**Selection among crystals of space group Pmn2_1 by formation energy**

The task is to find, among 12 crystals of space group Pmn2_1, one with a formation energy of -1.54 eV/atom ± 0.09 eV/atom. The candidates are calculated one after another with PBEsol in VASP 6.6.1. Earlier calculations have already determined the mean nearest-neighbour distance of each candidate. These values are listed here.

| candidate | mean nearest-neighbour distance (Å) |
|---|---|
| GePb2C | 2.399 |
| MgCuO2 | 1.942 |
| InPd2P | 2.499 |
| Li2MnAlO4 | 1.827 |
| Cr2SbAs | 2.516 |
| NiPdGe2 | 2.406 |
| ZrHfO4 | 2.081 |
| MgBi2O6 | 2.089 |
| KLaC2O6 | 1.551 |
| Fe3NiP2 | 2.171 |
| CsPbBrCl2 | 2.978 |
| ZrPdSi2 | 2.561 |

The choice is guided by a trend seen in earlier results for crystals of space group Pmn2_1: where the mean nearest-neighbour distance is larger, the formation energy is mostly higher.

1. The search begins with Li2MnAlO4, and the result is -2.23 eV/atom.
2. The value is too low. Moving to a larger mean nearest-neighbour distance, we calculate MgBi2O6, whose mean nearest-neighbour distance is 2.089 Å, and obtain -1.23 eV/atom.
3. Joining the last two results by a straight line gives a mean nearest-neighbour distance of about 2.008 Å for the target. Among those left, MgCuO2 is closest, at 1.942 Å, and it gives -1.54 eV/atom.

This matches the target of -1.54 eV/atom within the tolerance. The crystal sought has been found.